## Which biaxial strain in the (0001) plane gives Hf2CrN3 (P-3m1) the wanted maximum atomic spin moment

Using FLEUR MaX-R8.1 with PBE, runs for Hf2CrN3 (P-3m1) at different values of biaxial strain in the (0001) plane are made until the maximum atomic spin moment comes within 0.020 μB of 1.802 μB. Only 0, +1.5, +3 and +4.5 % are available as settings for the runs.

Run 1, at 0 %, comes out at 2.021 μB.

With the starting run at the edge of the range and its value too high, all remaining candidates lie on one side. Result for +3 %: 1.809 μB.

This meets the tolerance. Search finished.